# Adjusting the pressure to set the lattice parameter c of GaBSbP (P3m1)

We sought the pressure at which the lattice parameter c of GaBSbP (P3m1) reaches 6.24 Å, within 0.01 Å, using PBEsol calculations in Quantum ESPRESSO. Runs can be carried out only at 0, 1.5, 3 and 6 GPa, with no intermediate settings.

At 0 GPa, the initial run returns 6.26 Å.
So far the value is too high. It is known that pressure usually shortens the lattice parameters, and the search therefore continues with 1.5 GPa, for which we obtain 6.23 Å.
The result lies close enough to 6.24 Å to fall within the tolerance, and no further runs are needed.